### Si3C (P-4m2): setting the density by pressure

The task is to find the pressure at which the density of Si3C (P-4m2) reaches 2.94 g/cm³, within 0.01 g/cm³. We answer this with Tersoff calculations in LAMMPS. You can pick from 0, 3, 6 and 9 GPa, and no other settings are possible for the runs.

We start at 0 GPa and get 2.79 g/cm³. The result so far is too low. Since pressure raises the density, the next run uses 6 GPa, which gives 2.89 g/cm³. From the last two runs, a linear estimate puts the target at roughly 9.0 GPa. We run at 9 GPa, as close as we can get, and obtain 2.94 g/cm³. This is within the tolerance of the target, so the search stops here.